### Determination of the pressure at which Sn2SeS (Pmn2_1) attains a specified volume per atom

The pressure at which the volume per atom of Sn2SeS (Pmn2_1) reaches 23.99 Å³, within 0.20 Å³, is sought. It is determined by calculations with rVV10 in the unnamed code. The available settings are restricted to 0, 2, 4 and 6 GPa.

Starting at 0 GPa, the calculation yields 27.46 Å³. The current value being too high, the next setting is taken on the side indicated by the fact that pressure lowers the volume per atom. At 4 GPa, 24.85 Å³ is found. On a straight line through the last two results the target lies near 5.3 GPa. This is approximated by 6 GPa, which gives 23.98 Å³. The target of 23.99 Å³ is thus reached within the tolerance, and the search ends here.

All runs are summarised in the following table, in chronological order.

```
pressure (GPa)  volume per atom (Å³)
0                              27.46
4                              24.85
6                              23.98
```